# Finding the biaxial strain in the (0001) plane at which Hf2TiSe5S (P3m1) has the wanted volume per atom

For Hf2TiSe5S (P3m1), the task is to tune the biaxial strain in the (0001) plane until the volume per atom is 24.42 Å³, within 0.03 Å³. Each setting is calculated with HSE06+D3 in VASP. Only the settings 0, +0.5, +1 and +1.5 % are available for runs.

Our first calculation was done at 0 %. It gives 24.05 Å³. Our current value was too low. Physics helps here: stretching a crystal usually gives it more volume. That fixes the side of the next setting, +0.5 %, and the run there gave 24.25 Å³.

Taking a straight line through the last two runs, we expect the target near +0.93 %. The run at +1 %, the nearest setting available, gives 24.43 Å³. That meets the target of 24.42 Å³ within the tolerance, which ends the search after three runs.

All runs mentioned above appear in the table below, in the same order in which they were made.

| strain (%) | volume per atom (Å³) |
|---|---|
| 0 | 24.05 |
| 0.5 | 24.25 |
| 1 | 24.43 |